The task is to find, among 11 sheets that contain tellurium, one whose ionisation energy is 4.748 eV, within 0.020 eV. I calculate candidates one by one with revPBE in GPAW. Before these calculations, PBEsol serves to relax the crystal structures.

We already have the band gap for every candidate from earlier calculations. They are:

```
candidate  band gap (eV)
SnBi2Te4           0.781
Ga3Te2Se           1.675
ScBiTeSe2          0.844
CrGeTe3            0.268
WGeTe3             0.150
BiAsTeSe2          0.757
SnSb2Te4           0.619
Sc2SnTe4           0.510
BiSbTeSe2          0.963
BePTe3             0.456
Ga3Te2S            1.762
```

Among sheets that contain tellurium, a larger band gap mostly goes with a higher ionisation energy, according to earlier results. That guides which candidate I try.

1. For BePTe3, the first candidate, the ionisation energy comes out at 4.934 eV.
2. The value is too high. Next is WGeTe3, with a smaller band gap of 0.150 eV, and it gives 4.223 eV.
3. A linear estimate places the target at a band gap near 0.376 eV. Among the remaining crystals, CrGeTe3 with 0.268 eV is closest. It gives 4.756 eV.

It falls within the tolerance, so this crystal is the one, found after three runs.